## The maximum atomic spin moment of films that contain palladium and the search for a given value

Using PBE in VASP, I calculated the maximum atomic spin moment for one candidate at a time, to find which of 12 films that contain palladium reaches 0.875 μB within 0.090 μB. The following table gives the density of states near the Fermi level of the candidates, taken from earlier calculations.

| candidate | crystal structure | film | DOS within 0.2 eV of the Fermi level (states/eV per atom) |
|---|---|---|---|
| Pd2Pt2Ru(100) | – | 8 Å, Ru at the surface | 1.554 |
| Co3Ag2Pd(11-20) | – | 8 Å, Pd at the surface | 1.189 |
| Ni2Pd7(110) | – | 12 Å, Ni at the surface | 1.565 |
| NiAu2Pd(110) | P4/mmm | 6.2 Å | 1.282 |
| Ni3PdPt(100) | – | 8 Å, Pd at the surface | 1.616 |
| Ni2Pd(100) | Immm | 5.3 Å | 1.905 |
| FePd3(100) | Pmmn | 8.9 Å | 0.858 |
| Ni5Pd2(110) | – | 9 Å, Pd at the surface | 1.630 |
| Fe3CoNiPd(010) | Amm2 | 3.7 Å | 1.066 |
| PdPtRh(0001) | – | 14 Å, Pt at the surface | 2.023 |
| Ni3Pd(111) | Cu3Au type | 4.2 Å | 1.834 |
| FeCo2Ni2Pd(001) | – | 12 Å, Pd at the surface | 1.052 |

Earlier results for films that contain palladium show that those with a higher density of states near the Fermi level mostly have a smaller maximum atomic spin moment. I used this to guide the choice of candidates. I began with Co3Ag2Pd(11-20), whose maximum atomic spin moment came out as 1.951 μB. That is too high, so I took a crystal with a higher density of states near the Fermi level next: Ni2Pd7(110), with a density of states near the Fermi level of 1.565 states/eV per atom. It gave 1.013 μB. The last two results, taken on a straight line, point to a density of states near the Fermi level of about 1.620 states/eV per atom. With 1.616 states/eV per atom, Ni3PdPt(100) comes nearest of the remaining candidates, and its result was 0.863 μB. This is the crystal I was looking for, so the search ends here.